The task is to find, among 11 films that contain cadmium, a crystal whose ionisation energy is 5.8 eV within 0.1 eV. Calculations with r2SCAN in VASP treat one candidate after another. Previous calculations supply the following values of mean nearest-neighbour distance:

```
candidate          crystal structure    film  mean nearest-neighbour distance (Å)
CdSb2(100)                    Pna2_1  22.7 Å                                 2.81
MgZn3CdSe5(100)                 Imm2   8.2 Å                                 2.45
CdPbSeS(10-10)                P6_3mc  10.7 Å                                 2.66
Cd5Se2S3(100)                  I-4m2   8.4 Å                                 2.53
Cd3TeSeS(100)                   Imm2   4.4 Å                                 2.56
ZnCdSe2(11-20)                  P3m1   8.3 Å                                 2.46
ZnCd2TeSe2(11-20)               P3m1   8.8 Å                                 2.54
Cd4Te2SeS(11-20)                 R3m   6.6 Å                                 2.64
Mg3ZnCd2Te6(010)                  Cm   6.8 Å                                 2.72
CdHgSeS(11-20)                  P3m1   8.5 Å                                 2.53
MgCd2S3(100)                  Pmn2_1   6.1 Å                                 2.44
```

Earlier results for films that contain cadmium show that those with a larger mean nearest-neighbour distance mostly have a lower ionisation energy. This guides the choice among the candidates. The calculation for ZnCdSe2(11-20), the first candidate, gives 6.1 eV. To lower the result, we choose ZnCd2TeSe2(11-20), whose mean nearest-neighbour distance of 2.54 Å is larger. The calculation gives 5.8 eV. With a value this close to the target of 5.8 eV, this crystal is the answer, found after two runs.